Screening crystals that contain oxygen for a target mean nearest-neighbour distance

I have 10 crystals that contain oxygen to choose from, and I want one with a mean nearest-neighbour distance of 1.80 Å within 0.01 Å. I compute the mean nearest-neighbour distance for one candidate at a time, with PET-OMAD-S in UPET. The candidates are listed below with their known values of mean atomic mass.

```
candidate          mean atomic mass (u)
Ba2CaNb3O9 (Cmmm)                    49
CaMgGe2O6 (R-3)                      31
Na2TeO3 (Pma2)                       37
BaO (zinc blende)                    77
LiNbO3 (R3c)                         30
PbSb2O6 (P-31m)                      61
TiO2 (P6_3/mmc)                      27
NaOs2O6 (Fd-3m)                      55
TiO2 (C2/m)                          27
Zr4GeO10 (I4/mmm)                    40
```

To choose the next candidate, I relied on earlier results for crystals that contain oxygen: in these, a higher mean atomic mass mostly comes with a larger mean nearest-neighbour distance.

Starting with PbSb2O6, I get 2.07 Å for the mean nearest-neighbour distance.

Above target, so the next candidate is Zr4GeO10, with a lower mean atomic mass of 40 u. It gives 2.16 Å.

The rule of thumb failed for Zr4GeO10, whose result moved away from the target. The mean atomic mass alone does not settle it, so the search continues. Since the result is too high, I moved to TiO2 (P6_3/mmc), whose mean atomic mass is lower at 27 u. The result is 1.80 Å.

This crystal meets the target of 1.80 Å, and I stopped the search here.